The question is at which share of As replaced by P the density of InAs (zinc blende) comes to 4.863 g/cm³, within 0.050 g/cm³. It was answered by calculations with GFN1-xTB using tblite 0.8.0. Results can be obtained at 0, 25, 50, 75 and 100 %, and at no other settings.

The calculation at 100 %, the first of the series, gave 4.538 g/cm³. With the first run placed at the end of the range and its value found to be too low, the settings on one side were excluded. The calculation at 75 % followed and gave 4.836 g/cm³. This result is within the tolerance, so the search was concluded.